We look for the biaxial strain in the (10-10) plane that brings the minimum optical phonon frequency of ZrBeSi (P6_3/mmc) to 174.7 cm⁻¹ within 0.7 cm⁻¹, using PBEsol in VASP. The set of possible settings consists of -1.5, -0.75, 0, +0.75 and +1.5 % and nothing in between.

The search begins at 0 %, which gives 186.6 cm⁻¹. This exceeds the target, and one point cannot tell the direction. A second run at +0.75 % gives 180.5 cm⁻¹. Through the last two results, a straight line hits the target near +1.46 %. At +1.5 %, the nearest setting we can use, we get 174.5 cm⁻¹. This matches the target 174.7 cm⁻¹ within the tolerance, so no further run is needed. The search uses three runs.